Crystals of space group Cmcm: selection by volume per atom

Which of 10 crystals of space group Cmcm has a volume per atom of 12.18 Å³, within 0.30 Å³? Candidates are run in turn with PBE+U in VASP 6.6.1.

For guidance, the mean atomic mass of each candidate is known and tabulated here.

| candidate | mean atomic mass (u) |
|---|---|
| CoWO3F2 | 47.0 |
| KVFeO4 | 30.0 |
| Ba4CrAuO6 | 74.5 |
| Ca3EuNi4Ge3 | 65.9 |
| GdFe2SiC | 61.8 |
| Rb3CoPdO4 | 54.0 |
| CrAg6O5 | 64.9 |
| ScMn2O5 | 29.4 |
| MnGa4O7 | 37.2 |
| Li2SmEuSi3 | 57.2 |

Earlier results for crystals of space group Cmcm show that those with a higher mean atomic mass mostly have a larger volume per atom. This guides the choice of candidates.

Run 1: KVFeO4, 14.40 Å³. Above target. The next candidate, ScMn2O5, has a lower mean atomic mass of 29.4 u and returns 12.03 Å³. This crystal meets the target, and no further candidates need to be checked.